For Si5Ge (Cm), the band gap depends on the biaxial strain in the (001) plane. We look for the setting that gives 0.247 eV, within 0.004 eV, using PBEsol in Quantum ESPRESSO. Not every setting can be computed. The runs are limited to -1.2, 0, +1.2 and +2.4 %.

We start at 0 %. The result is 0.305 eV.

The result is too high, but one point alone does not show the direction. A second run at +2.4 % gives 0.334 eV.

The last step went the wrong way. The next run is on the other side, at -1.2 %, and gives 0.246 eV.

This meets the target of 0.247 eV within the tolerance. The search took three runs.

Between the runs, an interpolation places exactly 0.247 eV at about -1.18 %.